The question is at which biaxial strain in the (001) plane the minimum direct gap of SiGe2SnO8 (Pmmm) comes to 0.965 eV, within 0.040 eV. It was answered by calculations with PBE+D3(BJ) using CP2K 2026.2. The geometries were taken from an earlier relaxation with PBE. Runs are restricted to the settings -1.5, -0.75, 0, +0.75 and +1.5 %.

A first run was made at 0 % and gave 1.327 eV. The result exceeds the target. Since one run cannot indicate the direction, a further run was made at +1.5 %, which yielded 0.973 eV. This result is within the tolerance, so the search was concluded.